## Finding the pressure that gives TiAlMoC (P-3m1) a chosen density

For TiAlMoC (P-3m1), we look for the pressure that gives a density of 5.874 g/cm³, to within 0.010 g/cm³. Each run is a PBEsol calculation in VASP. We can carry out runs at 0, 2, 4 and 6 GPa and at no other settings.

Our first calculation is made at 4 GPa. It gives 5.840 g/cm³. So far the value is too low. Physics gives a clear hint here: pressure raises the density. Following that hint, we move to 6 GPa and obtain 5.902 g/cm³. Between 4 GPa and 6 GPa the result passes 5.874 g/cm³, but there is no setting in between to try, and neither end lies close enough. We report 6 GPa as the closest, with 5.902 g/cm³. A linear estimate places the target near 5.1 GPa.